Searching crystals that contain tellurium for a given isotopically pure lattice thermal conductivity at 300 K

Which of 17 crystals that contain tellurium has an isotopically pure lattice thermal conductivity at 300 K of 15.5 W/(m K), within 0.6 W/(m K)? Candidates are calculated one at a time, using PBEsol in VASP.

Earlier calculations give the transverse speed of sound of each candidate:

| candidate | transverse speed of sound (km/s) |
|---|---|
| Cu2HgGeTe4 (I-42m) | 1.8 |
| Be2TeS (P-4m2) | 3.5 |
| MgZn2Te3 (I-4m2) | 1.9 |
| KLaTe2 (R-3m) | 1.8 |
| MgZn2TeSe2 (P3m1) | 2.0 |
| CaTe (rock salt) | 2.4 |
| Zn3Te2S (P3m1) | 2.2 |
| MgTe2 (Pa-3) | 2.1 |
| Cd2TeSe (P-4m2) | 1.6 |
| ZnCu2GeTe4 (I-42m) | 2.0 |
| CdAg2SiTe4 (I-42m) | 1.6 |
| InAgHg2Te4 (I-42m) | 1.4 |
| K3TeF (Pm-3m) | 2.2 |
| Cd2TeS (P-4m2) | 1.7 |
| BeCdTeSe (Pmm2) | 2.1 |
| Zn4TeS3 (P-43m) | 2.6 |
| BaTe (rock salt) | 1.8 |

For crystals that contain tellurium, transverse speed of sound and isotopically pure lattice thermal conductivity at 300 K tend to rise together. Earlier results show a higher transverse speed of sound mostly paired with a higher isotopically pure lattice thermal conductivity at 300 K. This steers the choice. MgZn2Te3 is calculated first. It gives 11.2 W/(m K). That is too low. The next candidate has a higher transverse speed of sound: MgZn2TeSe2, at 2.0 km/s. It gives 6.7 W/(m K). Against expectation, MgZn2TeSe2 moved the result away from the target. The transverse speed of sound does not explain everything. Since the value falls short, we turn to CaTe, with a higher transverse speed of sound of 2.4 km/s. The result is 10.6 W/(m K). The result is too low. Next is Zn4TeS3, with a higher transverse speed of sound (2.6 km/s). It gives 15.8 W/(m K). The result matches 15.5 W/(m K). This crystal is the answer.